Calculations with Stillinger-Weber, done in LAMMPS, are used to find the strain along [001] under uniaxial stress at which the transverse strain of CdTe (zinc blende) comes to 0.30 %, within a tolerance of 0.03 %. For reference, the available settings are -1, -0.5, +0.5 and +1 %, and no others.

A first run is made at +1 %. The result is -0.30 %. A value that is too low calls for a change of setting, and a crystal that is stretched in one direction usually shrinks across it. The next choice is +0.5 %, with a result of -0.15 %. A linear estimate based on the two most recent runs points to about -1.00 %. Running at the nearest setting, -1 %, gives 0.31 %. This falls within the tolerance, so the search is complete.

All runs described so far appear in the following table, in the order they were carried out.

| strain (%) | transverse strain (%) |
|---|---|
| 1 | -0.30 |
| 0.5 | -0.15 |
| -1 | 0.31 |